## Searching crystals of three elements for a target volume per atom

We look among 12 crystals of three elements for a volume per atom of 8.047 Å³, within 0.300 Å³. The volume per atom is computed for a single candidate at a time, using SevenNet-0 in SevenNet.

The table below gives the mean atomic mass of each candidate, which is known in advance.

```
candidate	mean atomic mass (u)
TaCo6Ge6 (P6/mmm)	74.6
Sc7GaN8 (Pmm2)	31.0
Fe3CoB4 (Pm)	33.7
CaTa2O6 (P4_2/mnm)	55.3
La4Sb2O3 (P-6m2)	94.1
Co3NiB2 (Fmm2)	42.9
ScTaC2 (Pmmn)	62.5
LaOF (R-3m)	58.0
NaBiO2 (R-3m)	66.0
NiPt3Si4 (Pm)	94.5
Sc3GaO6 (R32)	30.1
PtIrSi2 (Pmn2_1)	110.9
```

The choice follows a trend seen in earlier results for crystals of three elements. In these crystals, the volume per atom mostly rises with the mean atomic mass. A higher mean atomic mass usually means a larger volume per atom.

For Co3NiB2, the first candidate, the volume per atom is 8.685 Å³. That is too high. So the next crystal should have a lower mean atomic mass. We pick Fe3CoB4, with 33.7 u. It gives 7.895 Å³. So the search has found its crystal. It took two runs.